Runs with LDA in SIESTA are used to find the strain along [111] under uniaxial stress at which BAs (zinc blende) reaches a band gap of 1.289 eV. A deviation of up to 0.008 eV is accepted. Before these calculations, the structures had been relaxed with PBEsol. The runs are limited to 0, +1.5, +3 and +4.5 %.

The search begins with a run at +3 %, which gives 1.238 eV.

The value is too low. With one point the direction is unclear. At 0 %, the second run gives 1.334 eV.

A straight line through the last two runs reaches the target at about +1.4 %. The nearest available setting is +1.5 %. It gives 1.291 eV.

The tolerance is met, so the search ends. It took three runs in total.